The task is to find the share of S replaced by Se at which the volume per atom of HfS2 (CdI2 type) reaches 23.6 Å³, within 0.2 Å³. Calculations with PET-MAD-S 1.6+D3(BJ) in UPET 0.3.1 answer this. Calculations are available only at 0, 25, 50, 75 and 100 %.

The first run is at 100 %. It gives 25.1 Å³. The first run used an extreme setting. Its value was too high. Only settings on one side remain. The next run uses 75 %. It gives 24.5 Å³. The value moved toward the target but did not reach it. A run further on, at 50 %, gives 23.9 Å³.

The direction is right, the step too short. The next setting is 0 %. It yields 22.4 Å³. Between 0 % and 50 % the value passes the target. The next run is placed at 25 %. It gives 23.1 Å³. The target is 23.6 Å³. It lies between the results of 25 % and 50 %, which are next to each other. Neither is close enough. The best available setting is 50 %, giving 23.9 Å³. Interpolating between the two gives about 41 %.